Looking for the strain along [0001] under uniaxial stress that gives V3Fe3Sn2 (P-6m2) the wanted mean nearest-neighbour distance

This search looks for the strain along [0001] under uniaxial stress that brings the mean nearest-neighbour distance of V3Fe3Sn2 (P-6m2) to 2.545 Å (tolerance 0.001 Å). Calculations use PBE in GPAW. The available settings are limited to 0, +1.5, +3 and +4.5 %, and the answer must be sought among these.

Run 1 at 0 % gives 2.564 Å. Since the first run already used an extreme setting and its value was too high, the search can only move one way. +3 % is next and gives 2.552 Å. A straight line through the last two runs hits the target at about +4.8 %. The nearest available setting is +4.5 %, which gives 2.546 Å. This falls within the tolerance of the target, and the search ends after three runs.